## Which biaxial strain in the (110) plane yields the wanted strain normal to the plane in CsPbBr2Cl (P4/mmm)

The goal is the biaxial strain in the (110) plane at which CsPbBr2Cl (P4/mmm) has a strain normal to the plane of -0.91 %, to within 0.20 %. Each run uses LDA in VASP. The available settings are -2, -1, +1 and +2 %. No others can be computed.

We start at -1 % and get 1.05 %.

The result is too high, and a crystal that is stretched in a plane usually gets thinner across it. So +2 % is the next setting. It yields -2.09 %.

By a linear estimate, the target lies at about +0.9 %. The closest available setting is +1 %, and it gives -1.05 %.

Close enough to the target of -0.91 %. The search ends after three runs.